**Searching crystals of four elements for a wanted effective hole mass**

We search 13 crystals of four elements for an effective hole mass of 0.52 mₑ, within 0.04 mₑ. Each candidate needs its own calculation. These use r2SCAN in VASP 6.6.1.

Previous calculations provide the minimum direct gap for all candidates. They are listed in the following table.

```
candidate,structure,minimum direct gap (eV)
CdPbSeS,R3m,1.67
CaGaSiH,P3m1,1.55
BaCaTiO4,I4mm,2.47
NaLaHf2O6,I-42m,4.62
ScAl2GaN4,P2/m,2.28
La2BeSb2Te,P-6m2,1.21
Mg3Zn2Be3S8,C2/m,2.27
TaPb2BiO6,Amm2,2.24
MgPbTeSe,R3m,1.43
ZrSn2Pb3O9,Pmm2,2.75
CaTiPb2O6,P4mm,2.14
Rb4Ni3Pd3S8,C2,1.24
GaB2As2P,P3m1,1.58
```

The choice is guided by earlier results for crystals of four elements. In those, the minimum direct gap and the effective hole mass mostly increase together. A larger minimum direct gap therefore points to a larger effective hole mass.

1. The first candidate is ZrSn2Pb3O9. Its effective hole mass comes out as 0.78 mₑ.
2. The result is above the target. The next candidate should have a smaller minimum direct gap. We take ScAl2GaN4, whose minimum direct gap is 2.28 eV. It gives 0.54 mₑ.

The result is close enough to the target. This crystal is the answer.